# Which share of La replaced by Zr gives LaSi (Cmcm) the wanted lattice parameter a

The question for LaSi (Cmcm) is which share of La replaced by Zr gives a lattice parameter a of 4.5197 Å within 0.0100 Å. Runs with PBE in VASP settle it. Calculations can be done at 0, 6.25, 12.5 and 25 % only, which sets the resolution of the answer.

At 25 %, the first result is 4.2969 Å.

Run one was made at the edge of the available settings. Its value was too low, which leaves settings on one side only. Setting 6.25 % comes next and gives 4.5163 Å. The result is close enough to 4.5197 Å, and no further runs are needed.